The question is which of 12 films that contain zinc has an ionisation energy of 5.78 eV, within 0.04 eV. The ionisation energy was calculated for one candidate at a time, with RPBE in GPAW 26.7.0. The crystal structures had been relaxed with PBEsol before these calculations.

Earlier calculations provide the band gap for every candidate, as shown in the following table.

| candidate | crystal structure | film | band gap (eV) |
|---|---|---|---|
| ZnTe(110) | zinc blende | 17.2 Å | 1.81 |
| K4ZnAs2(11-20) | R-3m | 14.2 Å | 0.48 |
| Zn4CdSe4S(100) | Imm2 | 6.0 Å | 2.08 |
| Zn6TeSe3S2(100) | C2 | 11.9 Å | 1.85 |
| ZnCl2(100) | Pna2_1 | 6.4 Å | 4.76 |
| ZnCdTe2(11-20) | R3m | 6.6 Å | 1.78 |
| Zn4TeS3(11-20) | P3m1 | 3.9 Å | 3.30 |
| MgZnSe2(11-20) | R3m | 4.1 Å | 2.84 |
| CdZnS2(11-20) | P3m1 | 7.9 Å | 2.34 |
| ZnHgS2(11-20) | P3m1 | 7.9 Å | 1.70 |
| ZnCd2Te3(110) | Cmc2_1 | 4.4 Å | 2.75 |
| Zn3Te2Se(11-20) | P3m1 | 8.4 Å | 1.95 |

As a guide, earlier results for films that contain zinc suggest that a larger band gap usually goes with a higher ionisation energy, and candidates are chosen on that basis. The calculation for ZnCd2Te3(110), the first candidate, gives 5.45 eV. Too low, so Zn4TeS3(11-20) was next, as its band gap of 3.30 eV is larger. The result was 5.81 eV. With this result, the crystal sought has been found, after two runs.